The aim of this numerical experiment is to find, among 14 crystals of space group R-3m that contain selenium, one whose maximum zone-centre phonon frequency without LO shift is 237.1 cm⁻¹ within 4.0 cm⁻¹. The maximum zone-centre phonon frequency without LO shift is calculated with LDA in CP2K 2026.2, one candidate at a time. To guide the search, we use the mean atomic mass, which is known for each candidate and is shown below.

| candidate | mean atomic mass (u) |
|---|---|
| MnBi2Te2Se2 | 126.58 |
| Ge2SeS | 64.07 |
| Pb2TeSe | 155.24 |
| Y2Se3 | 82.95 |
| GeBi2Te2Se2 | 129.10 |
| AgBiSe2 | 118.70 |
| SnSb2Te2Se2 | 110.77 |
| CdPbSe2 | 119.39 |
| SnPbSe2 | 120.96 |
| Sc2Te2Se | 84.82 |
| GeBi2Se4 | 115.21 |
| Ga2Se3 | 75.27 |
| ZnPbSe2 | 107.63 |
| Sb2Te2Se | 115.54 |

Earlier results for crystals of space group R-3m that contain selenium show that those with a higher mean atomic mass mostly have a lower maximum zone-centre phonon frequency without LO shift, and this guides the choice of the next candidate.

As the first candidate we take Sb2Te2Se. Its maximum zone-centre phonon frequency without LO shift comes out at 180.5 cm⁻¹. Since the result lies below the target, we turn to a crystal with a lower mean atomic mass, namely Ga2Se3 at 75.27 u. It gives 239.2 cm⁻¹. That agrees with the target of 237.1 cm⁻¹ closely enough, so this is the crystal in question, and the search stops.